Finding the share of Sc replaced by Lu that gives YSc3O6 (R3) a chosen mean nearest-neighbour distance

The aim is to find the share of Sc replaced by Lu that gives YSc3O6 (R3) a mean nearest-neighbour distance of 2.1211 Å, to within 0.0060 Å. Runs with PBEsol in GPAW 26.7.0 settle the question. Runs are available only at the following settings: 0, 33.3, 66.7 and 100 %.

The first run, at 0 %, gives 2.0930 Å. A first run at the edge of the range gave too low a value. There is nothing further out to try, so the search moves inward to 33.3 %, which yields 2.1101 Å. A linear estimate based on the last two runs suggests 55 %. Since 66.7 % is the nearest setting available, that is where the next run goes. It gives 2.1397 Å. Between 33.3 % and 66.7 % there is no available setting, and neither of them comes within the tolerance of the target. The target, 2.1211 Å, still lies between their two results. The closer of the pair is 33.3 %, at 2.1101 Å, and a straight-line estimate places the target at about 46 %.